**Density of FeNi (P4/mmm) as a function of biaxial strain in the (001) plane**

Aim: find the biaxial strain in the (001) plane at which FeNi (P4/mmm) has a density of 9.130 g/cm³, within 0.020 g/cm³. Method: PBEsol, run in VASP 6.6.1. Runs are possible only at -4.5, -3, -1.5 and 0 %.

Starting at 0 %, the value comes out at 8.847 g/cm³. -3 % is tried next because the value so far is too low and stretching a crystal usually lowers its density. The result is 9.139 g/cm³. That is within the tolerance, so the search ends here.